We are looking among 17 crystals of three elements for one with an effective hole mass of 1.086 mₑ, give or take 0.100 mₑ. Candidates are calculated one by one with mBJ in VASP. We did not relax the structures in this step. That had already been done with PBEsol.

Here is the band gap of each candidate, taken from earlier calculations:

| candidate | band gap (eV) |
|---|---|
| YOF (R-3m) | 6.65 |
| AlGa2N3 (P6_3mc) | 3.64 |
| TiGeO3 (P4mm) | 2.11 |
| Al2AsP (Pmn2_1) | 2.30 |
| B2SbAs (R3m) | 1.13 |
| NbAsO4 (Cmmm) | 0.51 |
| ScBN2 (R3m) | 3.56 |
| Zn3Cd2S5 (R3m) | 2.98 |
| In3AsP2 (I-4m2) | 1.24 |
| KMgH3 (cubic perovskite) | 4.89 |
| MgCN2 (R-3m) | 4.99 |
| Ga3As2P (P3m1) | 1.88 |
| MgGeO2 (R-3m) | 1.64 |
| PbPTe3 (P2_1/c) | 0.77 |
| Ag3AsSe3 (R3c) | 0.97 |
| Al5As2P3 (I-4m2) | 2.21 |
| AlBP2 (P3m1) | 1.09 |

Earlier work on crystals of three elements gives a useful rule of thumb: larger band gap, mostly larger effective hole mass. That is what steers the next pick.

Our first run is on B2SbAs, which gives 0.245 mₑ.

Too low. Next is Zn3Cd2S5, whose band gap is larger at 2.98 eV, and it gives 0.726 mₑ.

The straight line through the two most recent results hits the target at about 4.36 eV in band gap. Nearest remaining is KMgH3, at 4.89 eV, giving 1.121 mₑ.

The search is done, since this crystal is the match. Total: three runs.